**How to screen crystals of the CsCl type for a target band gap**

In this example, the question is which of 10 crystals of the CsCl type has a band gap of 4.9 eV, within 0.2 eV. We calculate the band gap for one candidate at a time, using r2SCAN in VASP 6.6.1. From earlier calculations we already know the volume per atom of each candidate. The table lists them.

<table>
<tr><th>candidate</th><th>volume per atom (Å³)</th></tr>
<tr><td>TiCo</td><td>13.3</td></tr>
<tr><td>CsH</td><td>27.8</td></tr>
<tr><td>RbBr</td><td>35.2</td></tr>
<tr><td>CsC</td><td>32.7</td></tr>
<tr><td>AgF</td><td>13.2</td></tr>
<tr><td>NaCl</td><td>20.5</td></tr>
<tr><td>NiSi</td><td>11.0</td></tr>
<tr><td>GeBr</td><td>23.4</td></tr>
<tr><td>CsCl</td><td>35.6</td></tr>
<tr><td>TlCl</td><td>28.2</td></tr>
</table>

What do earlier results for crystals of the CsCl type tell us? Mostly, a larger volume per atom goes together with a larger band gap, and we will let this guide the choice.

Starting with AgF, the calculation yields 0.0 eV. Because the result is too low, we choose CsC, whose volume per atom of 32.7 Å³ is larger. Its result is 1.3 eV. This is too low, so a crystal with a larger volume per atom is taken next: CsCl, with 35.6 Å³. It gives 5.9 eV. Next, we draw a straight line through the last two results. It meets the target near a volume per atom of 35.0 Å³, so we take RbBr, the closest remaining candidate at 35.2 Å³, and get 4.8 eV. This crystal matches the target, which ends the search after four runs.